### Setting the minimum direct gap of SiCO4 (C2) through the pressure

The task was to find, by calculation with PBE in GPAW 26.7.0, the pressure at which SiCO4 (C2) has a minimum direct gap of 4.817 eV within 0.004 eV. The relaxation of the structures was done separately, with PBEsol, before these calculations. Keep in mind that we can run it at 0, 2.5, 5 and 7.5 GPa, and at no other setting.

I started at 7.5 GPa, which gave 4.745 eV.

The first run was at one end of the available settings, and its result came out too low. That leaves only the settings on one side, so the next run used 2.5 GPa, which gives 4.815 eV.

This result is close enough to 4.817 eV, so no further runs are needed. The search took two runs in total.